# Solution: picking one of the crystals that contain cadmium with a set longitudinal speed of sound

Question: which of the 12 crystals that contain cadmium reaches a longitudinal speed of sound of 3.38 km/s, within 0.10 km/s? It is answered by calculating one candidate at a time with PET-OMAD-S in UPET 0.3.1. Given data: the mean nearest-neighbour distance of every candidate, taken from earlier calculations.

```
candidate      structure  mean nearest-neighbour distance (Å)
Cd4HgS5            I-4m2                                 2.53
Cd3PbSe4           Pm-3m                                 2.88
Mg3CdO4            Pm-3m                                 2.20
Zn3CdSe3S            R3m                                 2.41
CdGeAs2             Aem2                                 2.46
Cd2Cu4Sn2Te7S         Cm                                 2.53
Na2CdPb            F-43m                                 3.18
Cd2HgS3             P3m1                                 2.53
Be4CdS5              R3m                                 2.12
Cd4TeS3             R-3m                                 2.74
ZnCd3Te4           Pm-3m                                 2.96
Mg3CdTeS3           P3m1                                 2.50
```

Among crystals that contain cadmium, a larger mean nearest-neighbour distance has mostly gone with a lower longitudinal speed of sound in earlier results, so the search uses this as a guide.

1. For Mg3CdTeS3, the first candidate, the calculation gives 4.57 km/s.
2. Since the value is too high, the search moves to a larger mean nearest-neighbour distance. The choice is Cd4TeS3 (2.74 Å), which gives 4.11 km/s.
3. The straight line through the last two points meets the target at a mean nearest-neighbour distance near 3.12 Å. The candidate closest to this is Na2CdPb (3.18 Å): 2.55 km/s.
4. Drawing a straight line through the last two results gives a mean nearest-neighbour distance of about 2.95 Å for the target. Next, then, is ZnCd3Te4 (2.96 Å), with 3.50 km/s.

Final answer: not found. The search aimed at 3.38 km/s and was guided by a rule which, with the results in hand, puts the required mean nearest-neighbour distance between 2.96 Å and 3.18 Å. Every untried candidate lies outside this range. Over the four runs, the closest result was 3.50 km/s, for ZnCd3Te4.